We sought, among 9 crystals of three elements, one with a minimum direct gap of 3.44 eV, within 0.20 eV. The minimum direct gap was calculated for one candidate at a time, using GLLB-SC in GPAW. Each structure had been relaxed with PBE before the present calculations. Each candidate's mean atomic mass, known in advance, appears in the table below.

```
candidate,structure,mean atomic mass (u)
Cd4Te3Se,P3m1,114
Al4Sb3As,Amm2,69
Rb2TeCl6,Fm-3m,57
ZnCdSe2,P-4m2,84
MgZn7O8,Pm,38
AlGaO3,R-3,29
ZrPtGe,half-Heusler,120
NaHO,Cmcm,13
SrCu2O2,I4_1/amd,49
```

Earlier results for crystals of three elements show that those with a higher mean atomic mass mostly have a smaller minimum direct gap, and this trend guided the choice of candidates. With ZrPtGe as the first candidate, the minimum direct gap is 2.09 eV. Next, ZnCdSe2 was chosen for its lower mean atomic mass of 84 u, since the previous value was too low. It yields 1.52 eV. Moving away from the target, the result of ZnCdSe2 shows that the mean atomic mass is not the only relevant factor. We continued with further candidates. With the value below the target, we turned to SrCu2O2, whose mean atomic mass is lower at 49 u, giving 3.32 eV. SrCu2O2 meets the target with 3.32 eV, after three runs.